The aim is to find, among 11 crystals of three elements, one with a formation energy of −1.48 eV/atom, to within 0.08 eV/atom. Candidates are calculated one after another with r2SCAN, using VASP 6.6.1.

The mean nearest-neighbour distance of each candidate is known from earlier calculations:

| candidate | structure | mean nearest-neighbour distance (Å) |
|---|---|---|
| Zn2As2O7 | C2/m | 1.7498 |
| NbWSi4 | Cmme | 2.6347 |
| Hf3Pt4Si | Pm | 2.5722 |
| Y4P2Te3 | P-43m | 2.9034 |
| ZnSiO3 | Amm2 | 1.6988 |
| ScAuSi | half-Heusler | 2.6680 |
| AlAgRe2 | P4/mmm | 2.6449 |
| Ti2CO6 | C222 | 1.5684 |
| Na2NCl | P-6m2 | 2.3506 |
| Hf3AlC2 | P6_3/mmc | 2.3774 |
| HoPtSb | half-Heusler | 2.8554 |

Earlier results for crystals of three elements show that those with a larger mean nearest-neighbour distance mostly have a higher formation energy. This guides the choice of the next candidate.

The search begins with NbWSi4, whose formation energy is −0.37 eV/atom.

Since the value lies above the target, we take Zn2As2O7, whose mean nearest-neighbour distance is smaller at 1.7498 Å. Its result is −1.50 eV/atom.

So this crystal meets the target −1.48 eV/atom, and no further candidates need to be checked.